**Finding a crystal with a target Fermi velocity among crystals of space group R3m that contain phosphorus**

The task is to pick, from 11 crystals of space group R3m that contain phosphorus, a crystal whose Fermi velocity is 4.506 ×10⁵ m/s, within 0.080 ×10⁵ m/s. The Fermi velocity is computed with r2SCAN in VASP 6.6.1, one candidate after another. Before these calculations, the structures had been relaxed with a different method, PBEsol.

Each candidate's mean atomic mass is known beforehand and shown below.

```
candidate  mean atomic mass (u)
InAuP2                    93.43
MgRuP2                    46.83
NiAgPI                    81.11
CdRuP2                    68.86
TiNbPC                    45.94
CdGeSbP                   84.44
NiAgPBr                   69.36
ZnRuP2                    57.10
CdPbSbP                  118.09
CdGeAsP                   72.73
NiAgPCl                   58.25
```

Earlier results show that, for crystals of space group R3m that contain phosphorus, those with a higher mean atomic mass mostly have a higher Fermi velocity. The choice of candidates follows this. For the first calculation I took TiNbPC. The result is 3.538 ×10⁵ m/s. That is too low, so the next candidate should have a higher mean atomic mass: NiAgPBr, with 69.36 u. It gives 2.618 ×10⁵ m/s. Against the trend, NiAgPBr ends up further from the target. That means the mean atomic mass does not account for everything. Since the result is too low, I moved to a crystal with a higher mean atomic mass, namely CdPbSbP (118.09 u), which gives 4.519 ×10⁵ m/s. That is within tolerance, so this crystal is the answer to the search.